Among 11 crystals of space group Cm that contain sulfur, we looked for a crystal whose minimum direct gap came to 1.616 eV, to within 0.030 eV, running HSE06@PBE in GPAW 26.7.0 for one candidate at a time. The geometries came from an earlier relaxation with r2SCAN+D3(BJ).

For every candidate the mean atomic mass was on hand from the start, listed in the table below.

```
candidate    mean atomic mass (u)
GeSn2Se5S                   81.89
Ga8Te2Se3S3                 71.63
ZrHfSe2S2                   81.96
Ga5InS6                     54.65
In4TeSe2S                   97.11
GaIn5Se4S2                  85.32
Ga4TeSeS2                   68.70
Hf4Se3S5                    92.60
W3TeSe2S3                  103.69
SnSeS                       76.58
Al6Te2Se3S                  57.17
```

We relied on a trend from earlier results for crystals of space group Cm that contain sulfur: a higher mean atomic mass mostly came with a smaller minimum direct gap.

We started with Ga4TeSeS2, which gave 1.699 eV.

To bring the value down, the next pick had a higher mean atomic mass. It was Ga8Te2Se3S3, whose mean atomic mass was 71.63 u, and the result was 1.603 eV.

So this crystal was the one, and the search ended.